At which share of Br replaced by Cl does the formation energy of CsAg2Br3 (Cmcm) reach −1.1059 eV/atom, within 0.0040 eV/atom? We answer this with r2SCAN calculations in VASP. Runs can be performed at 0, 33.3, 66.7, 83.3 and 100 %, but not at any intermediate setting.

The first calculation, at 66.7 %, yields −1.1313 eV/atom.

The result falls short of the target, and with one point the direction is unclear. At 33.3 % we obtain −1.1052 eV/atom.

This is within the tolerance, so the search ends here after two runs.